**Screening crystals of space group P3m1 by elastic constant C12**

Which of 11 crystals of space group P3m1 has an elastic constant C12 of 49.65 GPa, to within 5.00 GPa? We calculate the elastic constant C12 one candidate at a time with PET-OMAD-S in UPET 0.3.1. The table below lists the mean nearest-neighbour distance of each candidate, taken from earlier calculations.

\begin{tabular}{lr}
\hline
candidate & mean nearest-neighbour distance (Å) \\
\hline
AlIn3N4 & 2.05 \\
Mg2BeAsP & 2.48 \\
HgPbSeS & 2.65 \\
ZnCdTeSe & 2.57 \\
HfV2CN2 & 2.09 \\
Mg2CdHgTe4 & 2.80 \\
ZrHfNbN3 & 2.22 \\
Zn7CdTe2S6 & 2.37 \\
Zr2Ta2CN & 2.20 \\
TaW2MoN4 & 1.97 \\
GeSn2C & 2.32 \\
\hline
\end{tabular}

In earlier results for crystals of space group P3m1, a larger mean nearest-neighbour distance usually came with a lower elastic constant C12. The search makes use of this.

First we calculate HfV2CN2 and obtain 169.04 GPa. This is too high, so we go to a crystal with a larger mean nearest-neighbour distance: ZnCdTeSe, whose mean nearest-neighbour distance is 2.57 Å. It gives 35.87 GPa. A linear estimate from the last two results places the target near a mean nearest-neighbour distance of 2.52 Å. The closest remaining candidate is Mg2BeAsP, with 2.48 Å. It gives 38.70 GPa. Linear estimation from the last two results points to a mean nearest-neighbour distance of about 2.13 Å. Next is Zr2Ta2CN, closest at 2.20 Å, giving 95.18 GPa. A straight line through the last two points reaches the target at a mean nearest-neighbour distance near 2.43 Å. The best match left is Zn7CdTe2S6, with a mean nearest-neighbour distance of 2.37 Å, which gives 47.98 GPa. This crystal is the one we were looking for.